Which of 13 crystals of space group P-1 had a band gap of 3.319 eV, to within 0.100 eV, was determined by calculating one candidate at a time with PBEsol in Quantum ESPRESSO.

Values of the formation energy, taken from earlier calculations, were available for all candidates and are listed below.

\begin{tabular}{lr}
\hline
candidate & formation energy (eV/atom) \\
\hline
VW2MoSi8 & -0.5102 \\
NaMn3CrO8 & -1.8469 \\
Ga8GeSnO16 & -1.8813 \\
Sn3TeSeS2 & -0.3530 \\
Ba3Sn2B6O16 & -2.4689 \\
Na2ZnSnO4 & -1.6855 \\
MgAl4 & 0.0107 \\
Zr2HfSnO8 & -3.0581 \\
LaB2ClO4 & -2.7904 \\
Na4TiO4 & -2.1521 \\
HfTa2WO8 & -2.6260 \\
ZrHfSn2O8 & -2.6143 \\
Na4SiO4 & -2.1252 \\
\hline
\end{tabular}

The choice of candidates followed earlier results for crystals of space group P-1, in which a higher formation energy mostly came with a smaller band gap. LaB2ClO4 was calculated first and gave 4.667 eV. Since the value was above the target, the search moved to a higher formation energy with Ga8GeSnO16, at -1.8813 eV/atom, which gave 2.177 eV. A linear estimate from the last two results placed the target near a formation energy of -2.2982 eV/atom. The closest remaining candidate was Na4TiO4, at -2.1521 eV/atom, which gave 3.350 eV. The result matched the target of 3.319 eV within the tolerance, so this crystal was the one sought.